### Search among crystals of space group I-42m for a target band gap

The search covers 12 crystals of space group I-42m. Band gap is calculated successively with LDA in CP2K until a value within 0.09 eV of 2.06 eV is found. Input structures: relaxed with PBEsol.

The candidates and their known mean atomic mass:

| candidate | mean atomic mass (u) |
|---|---|
| ScAl2BiO6 | 40 |
| NaLaTi2O6 | 35 |
| CsYSn2O6 | 56 |
| Ga4GeSn3 | 88 |
| LaAl2BiO6 | 50 |
| KLaTi2O6 | 37 |
| FeCu2SnS4 | 54 |
| AlGaIn10N12 | 59 |
| Ga4Sn3Pb | 105 |
| AlGaAg2S4 | 55 |
| MnCu2SnS4 | 54 |
| Zr3TiO8 | 37 |

Earlier results for crystals of space group I-42m show that those with a higher mean atomic mass mostly have a smaller band gap. This guides the choice of candidates.

1. For KLaTi2O6, the first candidate, the calculation gives 1.85 eV.
2. Too low. Next candidate with a lower mean atomic mass: NaLaTi2O6 (35 u), result 2.00 eV.

This is the crystal being searched for, and the search ends.